## Which of the crystals that contain hafnium has the wanted band gap

We look among 11 crystals that contain hafnium for one whose band gap is 5.42 eV, to within 0.20 eV. Each candidate is calculated separately with PBE in VASP 6.6.1. Before these calculations, the structures had been relaxed with PBEsol.

The mean atomic mass of every candidate is already known:

```
candidate	structure	mean atomic mass (u)
SrHfO3	I4/mcm	62.82
BaHf2PbO6	Pmm2	79.75
La4ZrHf2O12	R-3	62.94
HfVSiGe	Pmm2	82.54
Cs2HfCl6	Fm-3m	73.00
HfNbCN	P-6m2	74.35
ZrHfCo4Si4	Cmmm	61.78
ZrHfGe2O8	I-4m2	45.25
HfSiO4	I4_1/amd	45.10
HfMoO5	I4mm	50.63
HfB2	P6/mmm	66.70
```

Earlier results for crystals that contain hafnium show that those with a higher mean atomic mass mostly have a smaller band gap. That guides the choice here.

1. Starting with HfB2, we get a band gap of 0.00 eV.
2. Too low. So next a crystal with a lower mean atomic mass: HfSiO4, whose mean atomic mass is 45.10 u. It gives 5.42 eV.

So this is the crystal we were looking for.